**Finding the number of layers that gives WSe2 (P6_3/mmc) a chosen electron affinity**

The question is at which number of layers the electron affinity of WSe2 (P6_3/mmc) reaches 3.82 eV. A tolerance of 0.01 eV is allowed. Calculations with LDA in PySCF 2.15.1 answer it. The geometry of each crystal was first relaxed with rVV10. The available settings are 1, 2, 3 and 5 layers. No others can be used.

A run at 3 layers comes first. It returns 3.76 eV. The value lies below the target. The direction is not yet known. So we try 1 layer, which gives 3.58 eV. The value moved away from the target. So we switch sides and run at 5 layers. The result is 3.83 eV. The target of 3.82 eV is met within the tolerance. The search stops here.

Below is the complete list of runs, in the order in which they were done.

```
layers	electron affinity (eV)
3	3.76
1	3.58
5	3.83
```